This study seeks the biaxial strain in the (001) plane that brings the maximum zone-centre phonon frequency without LO shift of HgO (Pnma) to 537.03 cm⁻¹, within 0.70 cm⁻¹, by means of rVV10 calculations with the unnamed plane-wave code. The set of settings at which runs were possible comprises -2, -1, 0, +1 and +2 % and no others.

We begin at 0 %, which gives 533.75 cm⁻¹.

Because the value is too low and one run alone does not reveal which way to proceed, a second calculation at -2 % is carried out. It returns 526.13 cm⁻¹.

A straight line through the last two runs reaches the target at approximately +0.9 %. The nearest available setting, +1 %, gives 536.77 cm⁻¹.

This value lies within the tolerance, and the search therefore ends after three runs.